# Finding the pressure that gives MgS (rock salt) the phonon-limited electron mobility at 300 K we want

Suppose we want the phonon-limited electron mobility at 300 K of MgS (rock salt) to be 193.2 cm²/(V s), give or take 5.0 cm²/(V s). What pressure is needed? Calculations with PBEsol, using Quantum ESPRESSO 7.5, will tell us. Mobilities combine HSE06 bands (VASP) with GGA electron–phonon couplings (Quantum ESPRESSO). Each calculation has to use one of the settings listed here: 0, 3, 6, 9 and 12 GPa.

Our first calculation is at 12 GPa. The result is 218.0 cm²/(V s).

Our first run sat at one end of the range of settings, and the value it gave was too high. The only way forward is towards the other end, so we try 6 GPa next and obtain 178.3 cm²/(V s).

Fitting a straight line to the last two runs puts the target at about 8.3 GPa. Running at the nearest available setting, 9 GPa, we obtain 202.4 cm²/(V s).

The search stops here without a setting that works. For 6 GPa and 9 GPa, which sit side by side among the available settings, the results lie either side of 193.2 cm²/(V s) but both fall outside the tolerance. The better of the two is 9 GPa, at 202.4 cm²/(V s). A straight line between them crosses the target at about 7.9 GPa.

Here, in order, is the full list of runs that we have just worked through.

```
pressure (GPa)  electron mobility at 300 K (cm²/(V s))
12                                               218.0
6                                                178.3
9                                                202.4
```